HISS calculations with the unnamed plane-wave code locate the biaxial strain in the (110) plane giving AlCuS2 (I-42d) a volume per atom of 17.879 Å³ (tolerance 0.070 Å³). Calculations are available only at -3, -1.5, 0, +1.5 and +3 %.

A first calculation at 0 % yields 18.528 Å³. The result so far is too high. Given that stretching a crystal usually gives it more volume, -1.5 % is run next and yields 18.192 Å³. Linear estimation puts the target at about -2.9 %. The nearest setting available is -3 %, giving 17.869 Å³. With this result within tolerance, the search for 17.879 Å³ ends.